Data on CaSn (Cmcm): transverse strain versus strain along [001] under uniaxial stress

This section follows a search for the strain along [001] under uniaxial stress that brings the transverse strain of CaSn (Cmcm) to 0.535 %, with a tolerance of 0.050 %, based on PET-OMat-S runs in UPET. Runs are available at -2, -1, +1 and +2 % and at no other settings, which means the setting in question can only be one of these.

The initial run is made at +1 % and gives −0.247 %. It is known that a crystal that is stretched in one direction usually shrinks across it. With the current value too low, this pointed the search toward −2 %, and the run there gave 0.533 %. The result is within the tolerance of the target, which concludes the search.